This search looks for the pressure that brings the density of NiIrRu2 (P2/m) to 15.456 g/cm³, within 0.070 g/cm³, using LDA in SIESTA. Calculations are available at 0, 5, 10 and 20 GPa and at no other settings.

At 0 GPa the result is 14.819 g/cm³. Pressure raises the density. With the current value too low, that points to 10 GPa, which gives 15.228 g/cm³.

By a straight line through the last two points, the target lies at about 15.6 GPa. The run at 20 GPa, the closest setting available, gives 15.599 g/cm³. No setting meets the target of 15.456 g/cm³. The results of 10 GPa and 20 GPa, neighbouring settings, lie on either side of it, but neither is within the tolerance. Closest is 20 GPa, with 15.599 g/cm³. A straight line between the two results reaches 15.456 g/cm³ at about 16.1 GPa.